Crystals that contain aluminium with a target effective hole mass: a computational search

A crystal with an effective hole mass of 0.21 mₑ within 0.02 mₑ is sought among 13 crystals that contain aluminium. The calculations, performed one candidate at a time, employ PBEsol in VASP.

Earlier calculations provide the band gap for every candidate, as summarised in the following table.

| candidate | structure | band gap (eV) |
|---|---|---|
| Al8As5P3 | P2 | 1.27 |
| Sc2AlInN4 | C2/m | 1.52 |
| Al10GaInN12 | C2/m | 3.39 |
| AlGa3Cd2S8 | C2 | 2.29 |
| Al2GaCd3As3Se3 | Cm | 0.77 |
| Al5InSb2As4 | C222 | 0.89 |
| ScAlP2 | P3m1 | 1.56 |
| Al2In3BSb3P3 | P31m | 0.33 |
| YScAlN3 | Cm | 0.39 |
| Al2GaInBN5 | R3m | 1.06 |
| YScAl2O6 | Fm-3m | 1.74 |
| Al2Te3 | I4_1md | 1.56 |
| Al2InAs3 | Cm | 1.04 |

As earlier results for crystals that contain aluminium show, candidates whose band gap is larger usually have an effective hole mass that is larger as well. The search is steered by this trend.

The initial candidate, Sc2AlInN4, returns an effective hole mass of 0.64 mₑ. With the result too high, Al5InSb2As4 is selected for its smaller band gap (0.89 eV). Its calculated value is 0.21 mₑ. With this result, the desired crystal has been found after two runs in total.